CaZrO3 (cubic perovskite): pressure required for a target volume per atom

For CaZrO3 (cubic perovskite), the aim is a volume per atom of 13.44 Å³, within 0.02 Å³, by adjusting the pressure. Each run is calculated with PBEsol in Quantum ESPRESSO 7.5. Calculations are available only at 0, 1.5, 3 and 4.5 GPa.

Starting at 1.5 GPa, the result is 13.62 Å³. The value so far is too high. Since pressure lowers the volume per atom, the next setting is 3 GPa, which gives 13.50 Å³.

The direction was right but the step too small, so 4.5 GPa is tried next, giving 13.39 Å³. The target of 13.44 Å³ lies between the results for the neighbouring settings 3 GPa and 4.5 GPa, yet neither comes within the tolerance. The closer is 4.5 GPa, with 13.39 Å³, and a straight line between the two results reaches the target at about 3.8 GPa.